Selecting from crystals of space group P2/m a crystal with a chosen Debye temperature

The task is to find which of 11 crystals of space group P2/m has a Debye temperature of 193.4 K, within 20.0 K. The Debye temperature is calculated with PET-MAD-S 1.6 in UPET 0.3.1, one candidate at a time. We begin from the mean nearest-neighbour distance of the candidates, available from earlier calculations and listed below.

<table>
<tr><th>candidate</th><th>mean nearest-neighbour distance (Å)</th></tr>
<tr><td>ReW3</td><td>2.7225</td></tr>
<tr><td>Ti2TaNbN4</td><td>2.1332</td></tr>
<tr><td>Zr3Hf3CN5</td><td>2.2654</td></tr>
<tr><td>Pb2SeS</td><td>3.0209</td></tr>
<tr><td>Ta2Mo2CN</td><td>2.1318</td></tr>
<tr><td>Ta5W3</td><td>2.7744</td></tr>
<tr><td>NbW2MoSi8</td><td>2.6010</td></tr>
<tr><td>NbMo3N4</td><td>2.1823</td></tr>
<tr><td>TaMo3N4</td><td>2.1881</td></tr>
<tr><td>AgAuPt2</td><td>2.7900</td></tr>
<tr><td>VMo3N4</td><td>2.1266</td></tr>
</table>

Within crystals of space group P2/m, earlier results show a larger mean nearest-neighbour distance mostly paired with a lower Debye temperature, and this is what guides the choice here. Starting with ReW3, we find a Debye temperature of 315.1 K. To bring the value down, we move to a larger mean nearest-neighbour distance and take Pb2SeS, at 3.0209 Å. The calculation gives 195.8 K. The result meets the target of 193.4 K within the tolerance, and this crystal is the one sought.